Which of 11 crystals of four elements had a volume per atom of 27.10 Å³, within 0.30 Å³? We calculated one candidate after another with PBE+U in VASP 6.6.1.

Below is the mean atomic mass of each candidate, which was known before the search.

\begin{tabular}{lrr}
\hline
candidate & structure & mean atomic mass (u) \\
\hline
GdEr2Y3Al18 & R3m & 51.84 \\
Li2Fe3BiO8 & R-3m & 37.03 \\
Cs2RbNi2F9 & P6\_3/mmc & 45.69 \\
Sr3Nb2VO9 & P-3m1 & 42.91 \\
Ba4EuAl2Si7 & C2/m & 67.99 \\
Ba3ZnCrO6 & R-3c & 56.85 \\
K2Mn2O3F2 & C2/m & 30.45 \\
CoB2O4F & P3\_2 & 20.44 \\
SrYFe2O5 & I4/mmm & 40.91 \\
V2Be2GeO7 & P-42\_1m & 25.38 \\
Rb2MnCrF10 & Pmc2\_1 & 33.42 \\
\hline
\end{tabular}

The choice was guided by earlier results for crystals of four elements: a higher mean atomic mass mostly went with a larger volume per atom.

The volume per atom of Sr3Nb2VO9, the first candidate, was 13.48 Å³. This was too low, so the next candidate had a higher mean atomic mass: Ba4EuAl2Si7, at 67.99 u. It gave 27.18 Å³. This crystal was the one sought, which ended the search.